**Finding the share of Zn replaced by Al that gives ZnTe (zinc blende) the wanted lattice parameter a**

The task is to find out at which share of Zn replaced by Al the lattice parameter a of ZnTe (zinc blende) equals 6.1290 Å, within 0.0020 Å, using calculations with r2SCAN+rVV10 in the unnamed plane-wave code. For this question, the runs are limited to 0, 3.7, 6.25 and 12.5 %. Other settings cannot be computed here.

For a start, we try 0 %, which gives 6.0809 Å.

Here is what we know so far: the first run used the end of the range, and its value is too low. The remaining settings all lie on one side of it. Trying 6.25 % next, we get 6.1071 Å.

The linear estimate from the last two runs is about 11.5 %. The closest setting we can use is 12.5 %, which gives 6.1294 Å.

This result is within the tolerance, and we are done after three runs.